This search uses PBE in VASP to find the strain along [001] under uniaxial stress at which Al2CoCu (P4/mmm) reaches a volume per atom of 12.461 Å³ within 0.008 Å³. The calculations can only be run at the following settings: -3, -1.5, 0, +1.5 and +3 %.

Our first calculation is at 0 %. The result is 12.498 Å³.

The result so far is too high. Since stretching a crystal usually gives it more volume, the next setting should lie on the side that corrects this, so we ran -3 %, which gave 12.424 Å³.

A linear estimate from the last two runs puts the target at roughly -1.5 %. The nearest setting available is -1.5 %, and the run there yields 12.457 Å³.

The value is within the tolerance, which completes the search after three runs.